### Which pressure gives Al3Ga3WO12 (R3) the volume per atom we want

Goal: find the pressure at which the volume per atom of Al3Ga3WO12 (R3) is 9.011 Å³, give or take 0.020 Å³. The calculations are done with LDA in VASP. The available settings are 0, 3, 6 and 9 GPa, and no others can be run.

Our first run is at 3 GPa, with a result of 9.221 Å³. We know that pressure lowers the volume per atom. With the current value too high, that points toward 9 GPa, which comes out at 9.010 Å³. That lands within the tolerance, so we are done after two runs. An interpolation between the runs puts exactly 9.011 Å³ at roughly 8.97 GPa.